# Search among crystals of space group P-6m2 for a target Fermi velocity

The search concerns 11 crystals of space group P-6m2, of which one with a Fermi velocity of 11.63 ×10⁵ m/s (within 0.30 ×10⁵ m/s) is wanted. Each Fermi velocity is calculated separately with r2SCAN in VASP. All calculations were performed on structures relaxed with PBE.

Values of the mean atomic mass are known for all candidates and are summarised below.

| candidate | mean atomic mass (u) |
|---|---|
| RuBC | 41 |
| AgAu2Sn | 155 |
| GaIr2As | 132 |
| ZrNbN2 | 53 |
| TaWN2 | 98 |
| Ni2CuPt | 94 |
| GaAgAu2 | 143 |
| NdGaGe | 96 |
| HfNbC2 | 74 |
| Zr2NCl | 58 |
| TiNbN2 | 42 |

Earlier results for crystals of space group P-6m2 show that a higher mean atomic mass mostly goes with a higher Fermi velocity. This is used to guide the choice.

TiNbN2 is calculated first and yields 3.60 ×10⁵ m/s.

This is too low, so a crystal with a higher mean atomic mass is taken next: GaAgAu2, with 143 u. It gives 11.52 ×10⁵ m/s.

The crystal sought is thus found after two runs.